Among 12 crystals that contain gallium, we look for an elastic constant C12 of 109.10 GPa, within 3.00 GPa. Calculations with PBEsol in VASP test the candidates one after another. Earlier calculations give the volume per atom of each candidate. The table lists them.

```
candidate  structure  volume per atom (Å³)
Ga4SbAs3       P-43m                 24.12
Ga3InSb4       P-4m2                 30.08
Ga3AsP2        I-4m2                 20.90
Ga3In2P5         R3m                 22.17
AlGaIn4P6       P3m1                 23.62
YGaN2          P-4m2                 14.44
GaHgO2      P6_3/mmc                 13.07
GaIn2As3        P3m1                 26.40
GaTe       rock salt                 24.45
AlGa4As4P      I-4m2                 22.21
YGaO3           P3m1                 12.35
GaCu3N         Pm-3m                 12.05
```

For crystals that contain gallium, earlier results help. When the volume per atom is larger, the elastic constant C12 is mostly lower. The choice follows this trend.

Candidate one is GaHgO2. Its calculated elastic constant C12 is 90.15 GPa. Too low. We move to a smaller volume per atom and pick GaCu3N (12.05 Å³). The result is 109.89 GPa. The result matches 109.10 GPa within the tolerance. The search among the crystals stops here.